The target is a volume per atom of 16.275 Å³ for Nb3AsP2 (Cm), with an accepted deviation of 0.030 Å³. The required biaxial strain in the (010) plane is found from a series of PBEsol calculations in Quantum ESPRESSO 7.5. The available settings are limited to -1, 0, +1 and +2 %, and no runs are possible at other values.

The first run is made at 0 % and gives 16.087 Å³. The value obtained so far is too low. Since stretching a crystal usually gives it more volume, the next run is made with +2 %, which gives 16.440 Å³.

The last two runs are joined by a straight line, which meets the target at roughly +1.1 %. A run at +1 %, the nearest available setting, yields 16.261 Å³. The target is thereby met within the tolerance, so no further runs are made.